Finding the pressure that gives W2MoS6O3 (Cmmm) a chosen lattice parameter a

At what pressure does the lattice parameter a of W2MoS6O3 (Cmmm) reach 8.98 Å, within 0.02 Å? We answer this with calculations using MACE-MPA-0 in MACE 0.3.16. Only the following settings are available for runs: 0, 1, 2 and 3 GPa.

The first run, at 3 GPa, gives 8.71 Å. Our current result is too low. We know that pressure usually shortens the lattice parameters, and this tells us to move to 1 GPa. There the value is 8.94 Å. We moved in the right direction, but not far enough. The next run, at 0 GPa, gives 9.04 Å. Between 0 GPa and 1 GPa, which are adjacent settings, the result crosses the target of 8.98 Å. Neither of them is within the tolerance, however. Of the two, 1 GPa comes closest with 8.94 Å. Drawing a straight line between the two results, we would expect the target at about 0.6 GPa.